At which biaxial strain in the (001) plane does the density of states near the Fermi level of MnFe2 (Fmmm) come to 0.855 states/eV per atom, within 0.006 states/eV per atom? Calculations with r2SCAN in VASP are used to answer this. Each structure had first been relaxed with PBEsol. Calculations are available only at the following settings: -4.5, -3, -1.5 and 0 %.

The first setting tried is 0 %, and the value there is 0.773 states/eV per atom. With the first value too low at an end of the available range, all remaining settings lie on one side of it. Next comes -3 %, at which the result is 0.854 states/eV per atom. The result agrees with the target of 0.855 states/eV per atom within the tolerance, so the search stops here.